## Solution: choosing the biaxial strain in the (100) plane that gives BaClF (P4/nmm) its wanted density

For BaClF (P4/nmm), find the biaxial strain in the (100) plane at which the density comes to 4.72 g/cm³ within 0.01 g/cm³. Each run is a calculation with PBEsol in VASP. Results can be obtained for -1.5, -1, -0.5 and 0 %, and for no other settings.

Run one is made at -1.5 % and gives 4.80 g/cm³. Known from physics: stretching a crystal usually lowers its density. With the current value too high, the search moves to -1 % and obtains 4.78 g/cm³. The value moved toward the target without reaching it. Going further, to -0.5 %, gives 4.75 g/cm³. The straight line through the last two points meets the target near 0.00 %. Next, then, is 0 %, with 4.72 g/cm³. This is within the tolerance, so the search ends here.

The table below collects every run from the steps above, in the order they were carried out.

```
strain (%)  density (g/cm³)
-1.5                   4.80
-1                     4.78
-0.5                   4.75
0                      4.72
```